For InSe (C2/m), the share of In replaced by Ga giving a mean nearest-neighbour distance of 2.5165 Å, within 0.0100 Å, was sought. The runs used PBE+D3(BJ) in GPAW 26.7.0. Runs were available for 0, 25, 50, 75 and 100 %, and only for these.

Starting at 25 %, the calculation returned 2.5949 Å. The first value exceeded the target, and a second run at 0 % was needed to find the direction. It gave 2.6825 Å. The straight line through the last two points crossed the target at about 47 %. At 50 %, the nearest setting, the result was 2.5416 Å.

A further step in the same direction, to 100 %, gave 2.4884 Å. A linear estimate from the last two runs put the target at about 74 %. The run was made at 75 %, the closest setting available, and gave 2.5148 Å. This lay close enough to 2.5165 Å, and the search was ended after five runs.